The question is which biaxial strain in the (001) plane gives La2AlRuO6 (I4/m) a density of 6.92 g/cm³, to within 0.01 g/cm³, and it is answered by SevenNet-0 calculations in SevenNet. Here the available settings are -1, -0.5, 0, +0.5 and +1 %, and results exist for no others.

The first run, at 0 %, gives 6.96 g/cm³. We know that stretching a crystal usually lowers its density. With the value so far too high, this tells us to continue with +1 %, and that run yields 6.90 g/cm³. Drawing a straight line through the last two results, we expect the target near +0.67 %. We therefore run at +0.5 %, the closest available setting, and obtain 6.93 g/cm³. The result agrees with 6.92 g/cm³ to within the tolerance, and no further runs are needed.